We set out to find which of 13 crystals that contain titanium has a density of states near the Fermi level of 0.358 states/eV per atom, within 0.030 states/eV per atom, calculating the density of states near the Fermi level with PW91 in Quantum ESPRESSO 7.5 for one candidate at a time.

For each of the candidates, the mean nearest-neighbour distance is available from previous calculations, as shown below.

```
candidate  structure  mean nearest-neighbour distance (Å)
Ti3TaSi4        Pmmm                               2.6015
Ti4C3N         Pm-3m                               2.1545
TiC        rock salt                               2.1666
TiTaSi2         Pmmm                               2.5979
TiSi            Cmmm                               2.6320
TiAl          P4/mmm                               2.8243
TiVSi2          Pmmm                               2.5531
TiNbSi2         Pmmm                               2.6011
HfTiCN        P4/mmm                               2.2200
TiNb2N3        P-3m1                               2.1700
TiTaW2        P4/mmm                               2.7808
TiN        rock salt                               2.1235
TiAl3         I4/mmm                               2.7188
```

Among crystals that contain titanium, a larger mean nearest-neighbour distance has generally gone together with a higher density of states near the Fermi level in earlier results, so the search was steered accordingly. A first calculation, for TiAl, yielded a density of states near the Fermi level of 0.905 states/eV per atom. With the value above the target, we moved to HfTiCN, whose mean nearest-neighbour distance of 2.2200 Å is smaller, and found 0.295 states/eV per atom. That was lower than wanted, so the search continued with TiVSi2, which has a larger mean nearest-neighbour distance at 2.5531 Å. Its result was 0.724 states/eV per atom. No crystal matching the target of 0.358 states/eV per atom was found. According to the rule that steered the search and the values computed so far, the wanted crystal would have a mean nearest-neighbour distance somewhere between 2.2200 Å and 2.5531 Å, and the untried candidates all lie outside this window. The result closest to it was HfTiCN's, at 0.295 states/eV per atom, after three runs in all.